Problem: at which strain along [0001] under uniaxial stress does the c-axis Drude plasma energy of MoP (WC type) reach 6.213 eV, within 0.007 eV? We answer this with PBEsol calculations in the unnamed plane-wave code. Calculations are available only at the following settings: -0.8, 0, +0.8 and +1.6 %.

We begin at +0.8 % and obtain 6.165 eV. Because the result is too low and one run gives no direction, we add a run at 0 %, which yields 6.129 eV.

The linear estimate from the last two runs is about +1.87 %. Taking the nearest setting, +1.6 %, we find 6.212 eV. Here the result meets the target within the tolerance, and the search is complete after three runs.

Each run described so far appears in the following table, in order of execution.

| strain (%) | c-axis Drude plasma energy (eV) |
|---|---|
| 0.8 | 6.165 |
| 0 | 6.129 |
| 1.6 | 6.212 |